Which biaxial strain in the (001) plane gives Li2InPb (Heusler) the density we want?

At which biaxial strain in the (001) plane does the density of Li2InPb (Heusler) reach 6.414 g/cm³, to within 0.007 g/cm³? Calculations with PBE in SIESTA can answer that. The search is confined to 0, +1, +2 and +3 %, as these are the only settings at which runs can be made.

Starting at 0 %, the calculation gives 6.505 g/cm³.

It is well established that stretching a crystal usually lowers its density. Given that the current value is too high, +2 % is the natural next choice, and it yields 6.413 g/cm³. That is within the tolerance, so the search ends after two runs.